## Screening crystals of space group I4/mmm for a target formation energy

Aim: find which of 12 crystals of space group I4/mmm has a formation energy of -1.330 eV/atom, within 0.050 eV/atom. The formation energy is calculated with r2SCAN-L in VASP, one candidate at a time. Table: mean nearest-neighbour distance for each candidate, from earlier calculations.

| candidate | mean nearest-neighbour distance (Å) |
|---|---|
| GaSe | 2.48 |
| Ti3C2N | 2.14 |
| Lu2CuO4 | 2.08 |
| HfTaGe | 2.75 |
| Al2Cu | 2.62 |
| AlAu2 | 2.75 |
| TaVGe | 2.57 |
| CaCu2Sn2 | 2.76 |
| TaNbGe | 2.68 |
| Zr3C2N | 2.33 |
| Hf3C2N | 2.29 |
| Cu3Pt | 2.61 |

Among crystals of space group I4/mmm, a larger mean nearest-neighbour distance mostly goes with a higher formation energy, according to earlier results. We use this to choose the next candidate. Run 1 is for Hf3C2N. It gives -1.430 eV/atom. The last result is too low, so the search moves to a larger mean nearest-neighbour distance. Zr3C2N (2.33 Å) gives -1.349 eV/atom. This crystal meets the target. The search is complete.